A search among films that contain oxygen for a wanted electron affinity

There are 13 films that contain oxygen to choose from. The aim is an electron affinity of 5.2 eV, within 0.1 eV. Candidates are calculated one after the other with PBEsol in the unnamed code.

The table below gives the band gap of each candidate, taken from earlier calculations.

```
candidate	crystal structure	film	band gap (eV)
TiGeO4(010)	Cmmm	16.1 Å	1.1
La5Bi5Se2O18(001)	–	10 Å, Se at the surface	0.2
LiSbO3(11-20)	R-3	7.8 Å	2.1
KAg2AsO4(100)	I-42m	5.9 Å	0.9
Ba3Sc2O6(101)	I4/mmm	12.1 Å	2.5
LaSbO4(100)	Pbcn	8.1 Å	2.5
SiO2(101)	P4_12_12	4.1 Å	5.5
Al2Ga2GeO8(001)	C2/m	15.2 Å	1.5
LiTaO3(11-20)	R3c	7.7 Å	3.1
V2CuO6(100)	P-1	6.9 Å	0.4
CdSnO3(11-20)	R3c	8.3 Å	0.8
CoAs2O6(10-11)	P-31m	6.1 Å	0.3
Gd2O3(0001)	P-3m1	5.8 Å	2.9
```

For films that contain oxygen, earlier results indicate that the band gap and the electron affinity tend to move in opposite directions. This informs which candidate to try.

We begin with CoAs2O6(10-11). The result is 5.7 eV. The value is too high. A larger band gap is called for, so CdSnO3(11-20) comes next (0.8 eV). The result is 5.8 eV. Contrary to the guide, CdSnO3(11-20) took us further from the target. Evidently the band gap does not decide everything. We go on. To bring the value down, the next candidate has a larger band gap: Al2Ga2GeO8(001) (1.5 eV). The result is 5.3 eV. With this result the target is met. The search ends here.